# Pressure and the volume per atom of Na2Se (antifluorite)

The task is to locate the pressure for which the volume per atom of Na2Se (antifluorite) equals 24.88 Å³, with a tolerance of 0.08 Å³. All runs use PBEsol in Quantum ESPRESSO 7.5. Calculations are available only at 0, 0.5, 1 and 2 GPa, so the question can be answered only for these settings.

A first calculation is made at 0 GPa and gives 25.74 Å³. It is known that pressure lowers the volume per atom. With the current value too high, the search therefore continues at 1 GPa, where the result is 24.83 Å³. This lies within the tolerance, and the search ends.